At which biaxial strain in the (110) plane does Li2AuAsTe4 (P-42m) reach a density of 5.67 g/cm³, within 0.01 g/cm³? I worked this out with PBEsol calculations in GPAW. For the setting itself, the options are limited to -2.4, -1.6, -0.8 and 0 %.

I started at 0 %, which gave 5.57 g/cm³.

With the current value too low, and given that stretching a crystal usually lowers its density, the sensible next step was −0.8 %. It produced 5.61 g/cm³.

Since the last step moved toward the target without reaching it, I continued to −2.4 % and got 5.67 g/cm³.

That was close enough, so the search ended after three runs.